### Finding the biaxial strain in the (0001) plane that gives Al2O3 (R-3) a chosen minimum direct gap

Using r2SCAN in VASP 6.6.1, we look for the biaxial strain in the (0001) plane that brings the minimum direct gap of Al2O3 (R-3) to 6.223 eV, within 0.030 eV. Note the two steps: the structures were relaxed with PBEsol, and the properties were calculated afterwards with a different method. Calculations are available at -0.8, 0, +0.8 and +1.6 % and at no other settings.

We start at -0.8 %. This gives 6.841 eV. The first run used a setting at one end of the range, and its value came out too high. Only settings on one side remain, so the next run uses 0 %. It gives 6.692 eV.

The last step went the right way but not far enough. The next run goes further, to +1.6 %, and gives 6.239 eV. That is close enough to 6.223 eV, and no further runs are needed.